GeS2 (P4_2/nmc): solving for the share of Ge replaced by Sn at a wanted volume per atom

For GeS2 (P4_2/nmc), I searched for the share of Ge replaced by Sn that gives a volume per atom of 24.716 Å³ within 0.200 Å³, using r2SCAN+D3(BJ)-ATM in the unnamed code. Only 0, 25, 50, 75 and 100 % can be run, and nothing in between.

A first run at 25 % yields 23.318 Å³.

The value is below target. To find the direction, a second run at 50 % gives 24.303 Å³.

Not far enough yet, so further along at 100 %. Result: 26.066 Å³.

With the target between the values at 50 % and 100 %, a run at 75 % gives 25.174 Å³.

The search ends without a setting inside the tolerance. 24.716 Å³ lies between the results of the neighbouring settings 50 % and 75 %. Of the two, 50 % is closer, with 24.303 Å³. Drawing a straight line between both results gives about 62 % at the target.